The pressure is varied until the mean nearest-neighbour distance of KCaNbWO6 (F-43m) lies within 0.0010 Å of 2.1186 Å. The mean nearest-neighbour distance is obtained with r2SCAN in VASP 6.6.1. Only the settings 0, 2.5, 5, 7.5 and 10 GPa are available for calculation.

A first calculation at 2.5 GPa gives 2.1268 Å.

The search has so far given a value that is too high. We used the fact that pressure usually brings the atoms closer together to choose the next setting. That setting is 5 GPa. The result is 2.1193 Å. This is within the tolerance. The search is complete.